## Solution: the share of W replaced by Te needed for a given lattice parameter a of W3MoO12 (P4/mmm)

The task is to find the share of W replaced by Te at which W3MoO12 (P4/mmm) has a lattice parameter a of 7.67 Å, to within 0.01 Å. The lattice parameter a is calculated with MACE-MPA-0 in MACE. The available settings are 0, 33.3, 66.7 and 100 %, and no other values can be run.

At 0 %, the first calculation gives 7.72 Å. Next comes 66.7 %, which gives 7.67 Å. It is chosen because the first run, made at the extreme setting, gave a value that was too high, so only settings on the opposite side are left to try. No more runs are needed, since this result is within the tolerance of the target.